A search was made among 15 crystals of three elements for a mean nearest-neighbour distance of 2.286 Å, within 0.020 Å, with each candidate calculated in turn using MACE-MPA-0 in MACE.

For all candidates, the mean atomic mass was available beforehand. The values are listed below.

| candidate | mean atomic mass (u) |
|---|---|
| Ca3In2As4 (Pnnm) | 72.17 |
| Pb3SbN (Pm-3m) | 151.47 |
| Sc2CO (R-3m) | 29.48 |
| TiVGe (P-62m) | 57.15 |
| Ga4Sb3As (Cm) | 89.89 |
| Ni4Si3Ge (P2_1) | 48.96 |
| NbVSi2 (Pmmm) | 50.00 |
| MnHgSe2 (R3m) | 103.37 |
| NbCo4Mo (C2/m) | 70.76 |
| Sr3LaSi8 (C222) | 52.20 |
| TiPdSi2 (P4/mmm) | 52.61 |
| Mg6Se5S (C2/m) | 47.73 |
| HfSiO4 (Pmn2_1) | 45.10 |
| NiCu9Pt2 (P4/mmm) | 85.06 |
| ZrTaSi2 (Pmmm) | 82.09 |

In earlier results for crystals of three elements, crystals whose mean atomic mass was higher mostly also had a larger mean nearest-neighbour distance. Candidates were chosen with this in mind. The first calculation, for NbVSi2, yielded 2.550 Å. The value lay above the target, so the search moved to a lower mean atomic mass. For HfSiO4, with 45.10 u, the calculation gave 1.868 Å. As the value fell short of the target, the next candidate was Ni4Si3Ge, whose mean atomic mass was higher at 48.96 u. The result was 2.299 Å. The crystal was therefore the one sought, and the search concluded.